Mean nearest-neighbour distance of TiCrAlC (P3m1) as a function of strain along [0001] under uniaxial stress

At what strain along [0001] under uniaxial stress does the mean nearest-neighbour distance of TiCrAlC (P3m1) reach 2.180 Å, within 0.001 Å? Calculations with PBEsol in Quantum ESPRESSO are used to answer this. Calculations are available only at -3, -1.5, 0, +1.5 and +3 %.

We start at +3 %, which gives 2.187 Å. It is known that stretching a crystal usually moves its atoms apart. With the value so far too high, the search moves to 0 %, which yields 2.173 Å. The last two runs, joined by a straight line, point to about +1.5 %. At +1.5 %, the nearest available setting, the result is 2.180 Å. The target value 2.180 Å is reached within the tolerance, which ends the search.